### Finding the shear strain between [0001] and [11-20] at which SiS2 (CdI2 type) reaches a target minimum direct gap

Here is how I found the shear strain between [0001] and [11-20] at which SiS2 (CdI2 type) has a minimum direct gap of 2.246 eV, to within 0.004 eV. All runs were done with r2SCAN in Quantum ESPRESSO 7.5. The crystal structures themselves had been relaxed beforehand with HSE06+D3. I should add that I can only run the calculations at 0, +2.25, +4.5 and +6.75 % and at nothing in between.

To begin with I tried 0 %, which gave 2.325 eV.

With the first run at the very end of the range and its value too high, there was just one direction left to go. +2.25 % came next and gave 2.299 eV.

On a straight line through the previous two points the target falls at about +6.8 %. Taking the nearest setting, +6.75 %, gave 2.244 eV.

Since this lies within the tolerance, the search was complete after three runs.